We search 10 crystals that contain titanium for a minimum direct gap of 2.98 eV, allowing a tolerance of 0.06 eV. Each candidate is treated individually with VASP 6.6.1 at the N12 level. For each candidate, the volume per atom has been determined in earlier calculations. These values are collected below.

| candidate | volume per atom (Å³) |
|---|---|
| MgTiO3 (R3c) | 10.0 |
| HfTiZn2O6 (R3) | 10.7 |
| TiZn2GeO6 (R3) | 9.7 |
| SrTiO3 (I4/mcm) | 11.7 |
| TiCdCu2Te4 (I-42m) | 28.5 |
| Zr2TiGeO8 (I-4) | 10.4 |
| TiZn2SnO6 (R3) | 10.6 |
| ZrTiZn2O6 (R3) | 10.8 |
| BaTiO3 (cubic perovskite) | 12.5 |
| TiZn2PbO6 (R3) | 11.1 |

Earlier results for crystals that contain titanium show that those with a larger volume per atom mostly have a smaller minimum direct gap. This tendency guides the choice of candidates. We begin with Zr2TiGeO8, for which the minimum direct gap comes out as 3.42 eV. The value lies above the target. The next candidate, BaTiO3, has a larger volume per atom of 12.5 Å³ and gives 1.85 eV. A linear estimate places the target at a volume per atom of about 11.0 Å³. Among the candidates still available, TiZn2PbO6 (11.1 Å³) lies nearest and returns 1.93 eV. The result being too low, the search proceeds to TiZn2SnO6, whose volume per atom of 10.6 Å³ is smaller. It returns 2.92 eV. Its result meets the target of 2.98 eV, so this is the crystal that was looked for.